## Identifying a crystal with a prescribed ionisation energy among films that contain cadmium

Calculations with HSEsol in VASP 6.6.1 are used to find, among 13 films that contain cadmium, a crystal with an ionisation energy of 6.31 eV, within 0.04 eV. The candidates are treated one at a time. The calculations were performed on crystal structures that had first been relaxed with PBE.

Earlier calculations provide the band gap for every candidate. These values are collected below.

```
candidate           crystal structure                     film  band gap (eV)
MgCdSe2(11-20)                   P3m1                    8.6 Å          2.898
Cd2HgTe2Se(100)                 I-4m2                    9.2 Å          1.527
Cd2SeS(11-20)                    P3m1                    4.3 Å          3.142
Cd2TeSe(11-20)                   P3m1                    9.1 Å          2.196
ZnCd2S3(100)                    I-4m2                    8.1 Å          2.720
CdSe(110)                 zinc blende                    6.6 Å          2.288
ZnCdTe2(11-20)                   P3m1                    9.0 Å          2.452
CdS(110)                  zinc blende                   12.4 Å          2.359
CdPdO2(110)                      Pmna                    3.5 Å          1.911
MgCdSn2O6(0001)                     –  10 Å, Cd at the surface          3.564
Cd2Si2BiAs3(11-20)                  –   8 Å, Bi at the surface          0.684
CdHgSeS(11-20)                   P3m1                    8.6 Å          1.933
HgCdSe2(11-20)                   P3m1                    6.6 Å          2.067
```

Earlier results for films that contain cadmium show that those with a larger band gap mostly also have a higher ionisation energy. This tendency guides the choice of candidates here.

As the first candidate, Cd2SeS(11-20) is calculated, yielding an ionisation energy of 6.70 eV. To lower the result, a candidate with a smaller band gap is selected, namely ZnCd2S3(100) (2.720 eV). It yields 6.67 eV. Since the result exceeds the target, the next candidate is chosen with a smaller band gap. This is CdSe(110), with a band gap of 2.288 eV, and its calculation yields 6.30 eV. This crystal is therefore the one that was sought, and the search ends after three runs.